### Finding a crystal with a wanted density among crystals that contain cadmium

In this example, the question is which of 13 crystals that contain cadmium has a density of 5.615 g/cm³, within 0.100 g/cm³. We calculate the density for one candidate at a time, using PET-OMat-S in UPET 0.3.1. The following table shows the mean atomic mass of each candidate, known in advance.

| candidate | structure | mean atomic mass (u) |
|---|---|---|
| Mg3Cd2TeS4 | R3m | 55.36 |
| MgCdTe2 | P-4m2 | 97.98 |
| CdCu2SiTe4 | Ama2 | 97.25 |
| VCd2BO6 | R3 | 38.26 |
| Cd3Pb3Se4S2 | P4mm | 111.57 |
| CdCl2 | Pnnm | 61.10 |
| YCd | CsCl type | 100.66 |
| YCd2Si2 | P-3m1 | 73.98 |
| Cd2CuAg3I8 | C2 | 116.23 |
| LiCdAuSn | F-43m | 108.76 |
| Cd7Te3Se3S | Cm | 102.76 |
| Mg2Zn2CdS5 | R3m | 45.21 |
| MgCdHgTe3 | P3m1 | 120.02 |

Since earlier results for crystals that contain cadmium show that a higher mean atomic mass mostly comes with a higher density, the mean atomic mass gives us a hint about where to look. First on the list is YCd2Si2, which gives a density of 5.462 g/cm³. This is too low, so a crystal with a higher mean atomic mass is taken next: CdCu2SiTe4, with 97.25 u. It gives 5.616 g/cm³. That value is close enough to the target of 5.615 g/cm³, and this crystal is the one the search was after. It took two runs.